**Finding the share of Ge replaced by Sn that gives GeS2 (P4_2/nmc) a chosen density**

Our task is to find the share of Ge replaced by Sn at which GeS2 (P4_2/nmc) has a density of 3.72 g/cm³, within 0.03 g/cm³. Calculations with PBE+D3(BJ), run in GPAW, will answer it. Only the settings 0, 25, 50, 75 and 100 % are open to calculation, and no values in between can be tried.

At 25 %, the starting point, the result is 3.60 g/cm³. We are below the target, and one run cannot show the way. A second run, at 0 %, gives 3.45 g/cm³.

A linear estimate from the last two runs puts the target near 45 %. The nearest setting we can use is 50 %, and it gives 3.73 g/cm³. This meets the tolerance, and no further runs are needed.